## Target maximum zone-centre phonon frequency without LO shift for CdZnS2 (P-4m2): a search over biaxial strain in the (001) plane

I search for the biaxial strain in the (001) plane that brings the maximum zone-centre phonon frequency without LO shift of CdZnS2 (P-4m2) to 315.83 cm⁻¹ ± 1.00 cm⁻¹, calculating with PBEsol in ABINIT. The settings I can compute are limited to -2.4, -1.2, 0, +1.2 and +2.4 %.

I start at 0 % and obtain 305.30 cm⁻¹. The value is below the target. To find the direction, I run a second point at -2.4 %, which gives 316.51 cm⁻¹. This result lies within the tolerance of the target, and I stop after two runs.